### Finding the pressure that gives TaVO5 (Cmmm) a chosen change in volume per atom

For TaVO5 (Cmmm), we want to find the pressure at which the change in volume per atom comes to -1.09 %, within 0.10 %. We answer this with calculations using r2SCAN in VASP 6.6.1. Before we look for an answer, keep in mind that calculations can only be run at a fixed set of settings, namely 1.5, 3, 4.5 and 6 GPa.

To start, we run the calculation at 4.5 GPa. It gives -3.04 %. So far the value is too low. To learn which way to move, we need a second point, and we take it at 1.5 GPa. The result is -1.06 %. That result lies within the tolerance, and we can stop here. The search took two runs.